Calculations with VASP 6.6.1 at the LAK level were carried out candidate by candidate to find which of 13 crystals that contain indium has an effective hole mass of 0.52 mₑ within 0.07 mₑ. The geometries were taken from earlier relaxations performed with PBEsol.

From earlier calculations, the band gap is available for all candidates. These values are listed below.

| candidate | band gap (eV) |
|---|---|
| Al2InN3 (Cc) | 2.9 |
| LuGa2InO6 (P-3m1) | 2.8 |
| AlGaInAs3 (P1) | 1.6 |
| InBN2 (P3m1) | 1.3 |
| GaInN2 (R-3m) | 1.5 |
| YAl4InN6 (P3m1) | 2.3 |
| LiLu4InS8 (F-43m) | 1.7 |
| GaInBP3 (P3m1) | 0.7 |
| YAl2InN4 (R3m) | 1.9 |
| GaIn2P3 (Cm) | 1.8 |
| NaInICl (P4/mmm) | 1.2 |
| Ga2InBiO6 (P-3m1) | 1.6 |
| Ga2InBN4 (Cm) | 1.7 |

Since earlier results for crystals that contain indium show that a larger band gap mostly goes with a larger effective hole mass, the candidates are chosen with this in mind. Calculated first, LiLu4InS8 has an effective hole mass of 0.62 mₑ. As the result is too high, Ga2InBiO6 was taken next because of its smaller band gap, 1.6 eV, and it gives 2.05 mₑ. The value for Ga2InBiO6 departs further from the target, against the expected trend, so the band gap is evidently not the only factor. With the result above the target, we turned to GaInBP3, whose band gap of 0.7 eV is smaller, and found 0.30 mₑ. As the result is too low, InBN2 was taken next because of its larger band gap, 1.3 eV, and it gives 0.48 mₑ. After four runs, InBN2 yields 0.48 mₑ, which satisfies the target.